## On the pressure needed for a given density in RuO2 (rutile)

For RuO2 (rutile), the aim is a density of 7.17 g/cm³, within 0.01 g/cm³, and the pressure needed for it is sought through calculations with PET-MAD-S 1.6 in UPET 0.3.1. Runs could be performed at 0, 1.5, 3 and 4.5 GPa and at no other settings.

At 0 GPa, the first run yields 7.08 g/cm³.

Here the value was too low, and pressure raises the density. The next setting chosen on that basis was 3 GPa, giving 7.17 g/cm³. That result is within the tolerance, and no further runs were needed.